Which strain along [100] under uniaxial stress gives YAlGa2N4 (Pm) a band gap of 1.28 eV, within 0.01 eV? Calculations with PBEsol, carried out in SIESTA 5.4.2, settle this. Runs can be carried out at -1.6, -0.8, 0, +0.8 and +1.6 %, and at no other setting.

A first run at +0.8 % gives 1.36 eV.

This value is too high. One run does not show which way to move, so a second run is made at −0.8 %. It gives 1.28 eV. This meets the target of 1.28 eV within the tolerance. Two runs were needed in total.